# Locating, among films that contain phosphorus, a crystal of given ionisation energy

Among 11 films that contain phosphorus, I looked for one with an ionisation energy of 8.200 eV within 0.040 eV, calculating the ionisation energy with PBEsol in Quantum ESPRESSO for one candidate at a time. The following table gives the previously calculated band gap for each candidate.

| candidate | crystal structure | film | band gap (eV) |
|---|---|---|---|
| Ga2PN(100) | Pmn2_1 | 5.2 Å | 1.52 |
| AlBPN(11-20) | P3m1 | 9.5 Å | 1.52 |
| Ga3AsPN(010) | Cm | 7.3 Å | 1.51 |
| Ga4AsPN2(11-20) | – | 7 Å, P at the surface | 0.63 |
| AlIn4SbP4(100) | I-4 | 18.7 Å | 1.00 |
| Al2GaAs2P(100) | Imm2 | 5.9 Å | 0.22 |
| AlInAsP(11-20) | R3m | 8.2 Å | 1.23 |
| KZnP(11-20) | – | 8 Å, K at the surface | 1.43 |
| Ga3AsP2(110) | Cmc2_1 | 3.8 Å | 2.04 |
| ZnSiAsP(010) | Cc | 3.9 Å | 1.29 |
| GaPO4(100) | I-4 | 4.9 Å | 3.07 |

I chose candidates using a trend seen in earlier results for films that contain phosphorus: those with a larger band gap mostly also have a higher ionisation energy.

The search opened with AlInAsP(11-20), which yielded 5.340 eV. This is too low, so I turned to a crystal with a larger band gap: GaPO4(100), whose band gap is 3.07 eV. It gave 8.222 eV. This matches the target of 8.200 eV within the tolerance, so the search ended here after two runs.